## Finding the biaxial strain in the (0001) plane at which MgGeN2 (R-3m) reaches a target refractive index

We want the biaxial strain in the (0001) plane at which MgGeN2 (R-3m) has a refractive index of 2.425, give or take 0.006. To find it we run PBE calculations with VASP. The geometries used here come from an earlier relaxation with PBEsol. What we have to work with is a fixed set of settings, namely -2, -1, 0, +1 and +2 %.

Beginning at 0 %, the result is 2.474. Too high, but one run alone doesn't show the direction, so we try -2 % next and get 2.425. So we have hit the target of 2.425 within the tolerance, and it took two runs in total.